Here we search for the pressure that gives Zn3FeC4 (Immm) a volume per atom of 9.57 Å³, within 0.03 Å³. Each run is a calculation with PBEsol in VASP 6.6.1. For this question, the runs are limited to 0, 4, 8 and 12 GPa. Other settings cannot be computed here.

We start at 12 GPa and get 9.19 Å³. Our result is too low, so we need to move the setting. We know that pressure lowers the volume per atom. That points us to 8 GPa, which gives 9.37 Å³. The linear estimate from the last two runs is about 3.6 GPa. The closest setting we can use is 4 GPa, which gives 9.57 Å³. We have hit the target of 9.57 Å³ closely enough, so no more runs are needed. In total the search took three runs.